### Which shear strain between [010] and [100] gives Hf4ZnAl6Ag (C2/m) the wanted mean nearest-neighbour distance

Runs with PBEsol in GPAW determine at which shear strain between [010] and [100] the mean nearest-neighbour distance of Hf4ZnAl6Ag (C2/m) equals 2.722 Å, within 0.001 Å. The search is limited to the settings 0, +1.5, +3 and +4.5 %.

Starting at 0 %, the calculation gives 2.744 Å.

The first run uses a setting at the end of the available range and gives a value that is too high. Only settings on one side remain, so the next run uses +1.5 %, which gives 2.739 Å.

Since the last step did not go far enough, the next run lies beyond it, at +3 %, and gives 2.733 Å.

From a linear estimate on the last two points, the target lies at about +5.8 %. The run at the nearest setting, +4.5 %, gives 2.723 Å.

This lies within the tolerance of the target, so the search ends here.